## SiGeO4 (I-4): reaching a set volume per atom by adjusting biaxial strain in the (001) plane

This part concerns SiGeO4 (I-4). Using CHGNet 0.3.0 calculations in the chgnet package, I search for the biaxial strain in the (001) plane at which its volume per atom is 15.4 Å³, give or take 0.1 Å³. For this question I am limited to the settings -3, -2, -1 and 0 %, and I cannot place runs between them.

At -1 % I get 15.7 Å³.

The value so far was too high. Since stretching a crystal usually gives it more volume, I moved to -3 %, on the side this points to, and obtained 15.2 Å³.

Fitting a line to the last two runs puts the target at about -2.2 %, so I went to -2 % as the nearest setting. It gives 15.4 Å³.

This meets the target within the tolerance, so I concluded the search after three runs.